Choosing the strain along [001] under uniaxial stress for a set density in LuF3 (ReO3 type)

Wanted is the strain along [001] under uniaxial stress at which the density of LuF3 (ReO3 type) comes to 5.022 g/cm³, give or take 0.008 g/cm³. The answer comes from calculations with PBEsol in GPAW 26.7.0. Runs are possible only at -1.2, 0, +1.2 and +2.4 %.

The search begins at 0 %, which gives 4.970 g/cm³.

So far the value is too low. It is known that stretching a crystal usually lowers its density. This points to -1.2 % as the next setting. The result is 5.024 g/cm³.

The result is close enough to the target. No further runs are needed.

An exact value of 5.022 g/cm³ would lie at about -1.16 %, by interpolation between the runs.